Using PBEsol in VASP, we look for the share of N replaced by C that brings the lattice parameter b of Sc3AlN4 (Cmmm) to 8.850 Å, within 0.003 Å. We can run calculations at 0, 6.25, 12.5 and 25 % and at no other settings.

At 12.5 %, the first value obtained is 8.859 Å. That is too high, and a single run does not show which way to go, so a second run is made at 25 %. It gives 8.993 Å.

That moved away from the target, so we turn round and try 6.25 %, on the other side, which gives 8.844 Å. Between the neighbouring settings 6.25 % and 12.5 % the result crosses 8.850 Å, but neither run is within the tolerance, so no available setting will do. The closest result is 8.844 Å, from 6.25 %. A linear estimate places the target at about 8.8 %.